The task is to find the biaxial strain in the (0001) plane at which CaMg2Sb2 (P-3m1) has a mean nearest-neighbour distance of 2.944 Å, within 0.004 Å. The runs use PBEsol in GPAW. Only the following settings are available: 0, +1, +2 and +3 %.

A first calculation at 0 % yields 2.914 Å. Here the value is too low. It is known that stretching a crystal usually moves its atoms apart, so +1 % is chosen next. The run gives 2.932 Å. Drawing a straight line through the last two results puts the target at about +1.7 %, so +2 % is run next and gives 2.951 Å. Final answer: none of the settings works. The results for +1 % and +2 %, two neighbouring settings, bracket the target of 2.944 Å, but both lie outside the tolerance. The best is +2 %, with 2.951 Å. Linear interpolation reaches the target at roughly +1.6 %.

The table below collects every run from the steps above, in the order they were carried out.

```
strain (%),mean nearest-neighbour distance (Å)
0,2.914
1,2.932
2,2.951
```